We sought the share of Ag replaced by Cu at which the lattice parameter a of AgBr (zinc blende) reaches 5.91 Å to within 0.03 Å, using GFN1-xTB calculations in tblite 0.8.0. Runs are available at 0, 25, 50, 75 and 100 % and at no other settings.

The first calculation, at 0 %, gave 6.32 Å. An extreme setting was used for the first run, and its value exceeded the target. The remaining candidates therefore all lay to one side of it. Moving to 50 % gave 6.06 Å. From a linear estimate through the last two runs, the target should be reached at roughly 79 %. At 75 %, the closest accessible setting, the value was 5.93 Å. With this value inside the tolerance, the search was concluded.